# Locating a target volume per atom among crystals that contain oxygen

Among 10 crystals that contain oxygen, the search is for one with a volume per atom of 10.23 Å³ within 0.10 Å³, using PBE+U calculations in VASP, one candidate at a time. Known in advance, the mean atomic mass of the candidates is shown below.

```
candidate    structure  mean atomic mass (u)
NiCuGe2O6         C2/c                 36.35
Rb6Mn2O7        P2_1/c                 48.98
Nb2MnFe2O8        C2/c                 36.96
Li2Fe2B2O7       P-31c                 19.94
Mn3NiGeO7         P6_3                 34.01
Ba5V3Mn2O15      P-3m1                 47.57
TiO2          P4_2/nmc                 26.62
Ti4TeO3          P-6m2                 45.88
Ta2MnBi2O9      Cmc2_1                 69.91
Rb2CrMo3O12       R-3m                 39.04
```

Earlier results for crystals that contain oxygen show that those with a higher mean atomic mass mostly have a larger volume per atom, and this guides the choice. A first calculation, for Ba5V3Mn2O15, yields a volume per atom of 13.56 Å³. This is too high, so a crystal with a lower mean atomic mass is next: Mn3NiGeO7, with 34.01 u. It gives 11.34 Å³. From a linear estimate through the last two results, the target lies near a mean atomic mass of 27.23 u. The closest remaining candidate is TiO2, at 26.62 u, which gives 10.24 Å³. With this result, the crystal sought has been found.